Which thickness of a film with (110) faces gives LiMg2Ag (Heusler) the mean nearest-neighbour distance I want

To find the thickness of a film with (110) faces at which the mean nearest-neighbour distance of LiMg2Ag (Heusler) comes to 2.8485 Å, give or take 0.0007 Å, I did a series of SevenNet-l3i5 runs in SevenNet. The only settings available for runs are 4.7, 7.1, 9.4 and 11.8 Å.

At 4.7 Å the result is 2.8396 Å. Since the starting setting was already an extreme one and the result was too low, I could only move in one direction. The next run, with 7.1 Å, gives 2.8468 Å.

Not far enough yet, so the next run is further along at 9.4 Å, which gives 2.8488 Å. That is within the tolerance, so the search ends here.